The aim was to find which of 12 crystals of four elements had an effective electron mass of 0.338 mₑ, within 0.020 mₑ. The effective electron mass was calculated for one candidate at a time with TASK in GPAW 26.7.0. All crystal structures came from an earlier relaxation with r2SCAN.

The table below lists the minimum direct gap of the candidates, taken from earlier calculations.

```
candidate    structure  minimum direct gap (eV)
Ga2CdGeAs4       I-42m                     0.93
HfSi2PbO8         Imm2                     2.49
MgWPb2O6         Fm-3m                     3.49
SrCaHf2O6         Imm2                     5.59
InCu2BS4           I-4                     2.09
GaAgSiSe4          I-4                     3.10
GaAuSiSe4          I-4                     2.17
K2Mg2SbP          P4mm                     2.84
LiMg2InS4        I-42m                     4.35
Ba2HfTiO6        Fm-3m                     3.31
Mg2SiGeN4          I-4                     5.05
Ge4Sn3Te6Se         Cm                     0.59
```

In earlier results for crystals of four elements, those with a larger minimum direct gap mostly also had a larger effective electron mass, and this trend guided the search. The first candidate was InCu2BS4, with an effective electron mass of 0.288 mₑ. To raise the value, a larger minimum direct gap was needed. HfSi2PbO8, with a minimum direct gap of 2.49 eV, came next and gave 0.350 mₑ. The value was within the tolerance, so this crystal was taken as the result of the search.